At which biaxial strain in the (0001) plane does the band gap of GaInP2 (P3m1) reach 1.30 eV, within 0.01 eV? We answer this with HSE06@PBE calculations in GPAW. The crystal structures were relaxed beforehand with a different method, PBE. Our choice is restricted to -1.6, -0.8, 0, +0.8 and +1.6 %, because these are the only settings at which a run can be done.

The starting run at 0 % comes out at 1.18 eV. Too low. With only one point we do not yet know which way to move, so we run at +0.8 % and get 1.10 eV.

We went the wrong way, so the next run is at -0.8 % instead. It gives 1.25 eV. A straight line through the last two runs reaches the target at about -1.33 %. The nearest setting available is -1.6 %, and it gives 1.30 eV. This matches the target of 1.30 eV within the tolerance, so the search stops after four runs.

The table below lists every run described above, in the order in which it was made.

| strain (%) | band gap (eV) |
|---|---|
| 0 | 1.18 |
| 0.8 | 1.10 |
| -0.8 | 1.25 |
| -1.6 | 1.30 |